Which of 12 crystals of space group Fd-3m reaches a band gap of 2.88 eV within 0.10 eV? I address this with HSEsol calculations in VASP 6.6.1, one candidate after another. The geometries come from an earlier relaxation with PBEsol, not from the method used for the properties. For guidance, the table below gives the known mean atomic mass of each candidate.

| candidate | mean atomic mass (u) |
|---|---|
| Ca2Ta2O7 | 50.4 |
| CO2 | 14.7 |
| GeO2 | 34.9 |
| Sc2Ti2O7 | 27.1 |
| TiO2 | 26.6 |
| Ta2Pb2O7 | 80.8 |
| Ta2Hg2O7 | 79.6 |
| RbAlO2 | 36.1 |
| Yb2Ti2O7 | 50.3 |
| Ta2Mn2O7 | 53.1 |
| SnO2 | 50.2 |
| SiO2 | 20.0 |

In earlier results for crystals of space group Fd-3m, candidates with a higher mean atomic mass mostly showed a smaller band gap. I choose the next candidate accordingly.

Ca2Ta2O7 is calculated first and gives 3.63 eV. Since the value is too high, the next candidate should have a higher mean atomic mass. I take Ta2Mn2O7 (53.1 u), which yields 2.93 eV. This crystal is the one sought, as its value is close enough to 2.88 eV to meet the tolerance.